For In12CuAg2Au (Pmm2), find the biaxial strain in the (100) plane that gives an in-plane stress of -0.5 GPa, to within 0.1 GPa. You compute each setting with PET-OMat-S in UPET. For this task, you pick your runs from -1.6, -0.8, +0.8 and +1.6 % and from nothing else.

The search begins at +1.6 %, which gives 0.4 GPa. The current value is too high. From physics we know that more stretching needs more tensile stress, so +0.8 % is the sensible next choice. It yields 0.2 GPa. A straight line through the two latest points meets the target at roughly -2.00 %. At -1.6 %, the nearest setting, the result is -0.5 GPa. That meets the target within the tolerance. The search ends here, after three runs.